At what biaxial strain in the (001) plane does the mean nearest-neighbour distance of SrSc2HfO6 (Imm2) equal 2.0702 Å to within 0.0004 Å? This is determined by MACE-MPA-0+D3(BJ) calculations in MACE. The set of permitted settings is restricted to -1.5, -0.75, 0, +0.75 and +1.5 %.

At +0.75 % the calculation yields 2.0741 Å. It is known that stretching a crystal usually moves its atoms apart. With the present value too high, the next run uses 0 % and gives 2.0721 Å. A straight line through the two most recent runs puts the target at roughly −0.71 %. The next run uses −0.75 %, the closest possible setting, and yields 2.0702 Å. The result lies within the tolerance, so the search ends here.